### Sb2Te3 (single layer): finding the strain along a shortest lattice vector under uniaxial stress that gives the wanted band gap

We want the band gap of Sb2Te3 (single layer) to be 1.259 eV, give or take 0.003 eV. The setting we change is the strain along a shortest lattice vector under uniaxial stress. Each run is a GLLB-SC calculation in GPAW 26.7.0. We did not relax the structures with the same method. That step was done with PBE. Keep the available settings in mind. They are -1.6, -0.8, 0, +0.8 and +1.6 %, and nothing in between.

The first run, at 0 %, gives 1.252 eV.

We are below the target, but one run gives no direction. The second run, at +1.6 %, gives 1.118 eV.

That step went the wrong way. So the next run is at -0.8 %, on the other side. It gives 1.268 eV.

So no setting hits the target. The target, 1.259 eV, falls between the results for -0.8 % and 0 %, two neighbouring settings, but both miss by more than the tolerance. The best we have is 0 %, which gives 1.252 eV. A straight line between the two results would reach the target near -0.35 %.